**A search over biaxial strain in the (001) plane for a chosen volume per atom of Si3N4 (I-43d)**

To find the biaxial strain in the (001) plane at which Si3N4 (I-43d) had a volume per atom of 9.65 Å³, within 0.01 Å³, a series of PET-OMAD-S+D3(BJ) calculations was run in UPET. Only the settings 0, +1, +2 and +3 % were available for the runs.

Starting at 0 %, the first result was 9.48 Å³. At this stage the result was too low. It is known that stretching a crystal usually gives it more volume, so the search moved to +2 %. There the value was 9.65 Å³. With 9.65 Å³ at +2 %, the target was met, after two runs.